At which pressure does the volume per atom of SrLi2Ta2S7 (I4/mmm) reach 19.7 Å³, within 0.1 Å³? Calculations with PET-OMAD-S in UPET 0.3.1 answer this. Values are available at 0, 2, 4 and 8 GPa. Other settings have no entries.

First run: at 4 GPa, 18.2 Å³. The value so far is too low. Since pressure lowers the volume per atom, the next run uses 2 GPa. It gives 18.8 Å³. A linear estimate from the last two runs gives about −1.0 GPa. We run at the nearest setting, 0 GPa, and get 19.7 Å³. This is close enough to 19.7 Å³. The search is complete.

All runs from this search are listed below in the order they were made.

```
pressure (GPa)  volume per atom (Å³)
4                               18.2
2                               18.8
0                               19.7
```